The maximum zone-centre phonon frequency without LO shift is calculated with PET-MAD-S 1.6 in UPET for one candidate at a time, until one of 8 crystals that contain aluminium gives 327 cm⁻¹ within 10 cm⁻¹. For each candidate, the mean nearest-neighbour distance from previous calculations is shown in the table below.

```json
[
  {"candidate": "Al3In2P4N", "structure": "R3m", "mean nearest-neighbour distance (Å)": 2.2827},
  {"candidate": "HfTiAl4", "structure": "F-43m", "mean nearest-neighbour distance (Å)": 2.7382},
  {"candidate": "AlGa2P2N", "structure": "Cm", "mean nearest-neighbour distance (Å)": 2.0833},
  {"candidate": "Al2GaInSb4", "structure": "Amm2", "mean nearest-neighbour distance (Å)": 2.6861},
  {"candidate": "AlSb", "structure": "zinc blende", "mean nearest-neighbour distance (Å)": 2.6776},
  {"candidate": "Li2AlInTe4", "structure": "I-4", "mean nearest-neighbour distance (Å)": 2.6840},
  {"candidate": "Al5Sb2As3", "structure": "Imm2", "mean nearest-neighbour distance (Å)": 2.5056},
  {"candidate": "AlGaIn4P6", "structure": "Cm", "mean nearest-neighbour distance (Å)": 2.4682}
]
```

The choice is guided by a trend seen in earlier results for crystals that contain aluminium: as the mean nearest-neighbour distance rises, the maximum zone-centre phonon frequency without LO shift mostly falls.

A maximum zone-centre phonon frequency without LO shift of 648 cm⁻¹ is obtained for AlGa2P2N, the first candidate. Too high. A larger mean nearest-neighbour distance is chosen next, that of Al5Sb2As3 (2.5056 Å), which yields 356 cm⁻¹. This is too high, so a crystal with a larger mean nearest-neighbour distance is taken next: Li2AlInTe4, with 2.6840 Å. It gives 325 cm⁻¹. The crystal sought is thus identified after three runs.